At which pressure does the Fermi velocity of Pt3Sn (Cu3Au type) reach 3.150 ×10⁵ m/s, within 0.006 ×10⁵ m/s? PBEsol calculations in VASP 6.6.1 are used to find out. Runs are available only at 0, 2, 4 and 8 GPa.

Run 1 at 0 GPa: 3.117 ×10⁵ m/s. A run at one limit of the range gave a value that is too low. The search can only move inward from there. Next comes 4 GPa, with a result of 3.175 ×10⁵ m/s.

A straight line through the last two runs reaches the target at about 2.3 GPa. The nearest available setting, 2 GPa, gives 3.146 ×10⁵ m/s. This meets the target of 3.150 ×10⁵ m/s within the allowed deviation. No further runs are needed.